Task for Si5Ge4Sn3 (P3m1): tune the biaxial strain in the (0001) plane until the density hits 4.317 g/cm³, within 0.007 g/cm³. All runs use PBE in CP2K. The setup allows runs at -1.5, -1, -0.5 and 0 % and at no other settings.

Starting point 0 %. Result: 4.296 g/cm³. We know that stretching a crystal usually lowers its density. With the value too low, the next setting is -1 %, and it returns 4.370 g/cm³. A straight line through the last two runs reaches the target at about -0.28 %. The nearest available setting is -0.5 %, and it gives 4.333 g/cm³. Between the neighbouring settings -0.5 % and 0 %, the result passes 4.317 g/cm³, but neither run lands within the tolerance. The closest setting is -0.5 % with 4.333 g/cm³. A linear estimate places the target at roughly -0.28 %.